Matching a target effective hole mass within a set of crystals that contain lithium

Among 10 crystals that contain lithium, the goal is an effective hole mass of 2.6 mₑ, within 0.1 mₑ. Candidates are calculated individually with r2SCAN+D3(BJ) using the unnamed code.

For each candidate we already have the band gap from earlier calculations:

```json
[
  {"candidate": "LiIn2AgSe4", "structure": "I-4", "band gap (eV)": 1.3},
  {"candidate": "Na2Li2TaNb3O12", "structure": "R3", "band gap (eV)": 3.7},
  {"candidate": "LiCuS", "structure": "half-Heusler", "band gap (eV)": 1.5},
  {"candidate": "Na7LiSe4", "structure": "P-43m", "band gap (eV)": 2.9},
  {"candidate": "LiIn2AgS4", "structure": "I-4", "band gap (eV)": 1.8},
  {"candidate": "Na2Li2Ta3NbO12", "structure": "R3", "band gap (eV)": 3.8},
  {"candidate": "Na3Li5Se4", "structure": "P-43m", "band gap (eV)": 3.5},
  {"candidate": "LiAsI4", "structure": "C2/m", "band gap (eV)": 1.6},
  {"candidate": "LiBiO2", "structure": "P-6m2", "band gap (eV)": 1.4},
  {"candidate": "LiCuCl2", "structure": "R-3m", "band gap (eV)": 2.6}
]
```

For crystals that contain lithium, earlier results show that those with a larger band gap mostly have a larger effective hole mass. That helps decide which candidate to try next. First up is LiIn2AgSe4, and its effective hole mass is 0.4 mₑ. That falls short, so the next candidate is Na2Li2Ta3NbO12, with a larger band gap of 3.8 eV. Its result is 2.6 mₑ. This crystal matches the target within tolerance, which ends the search.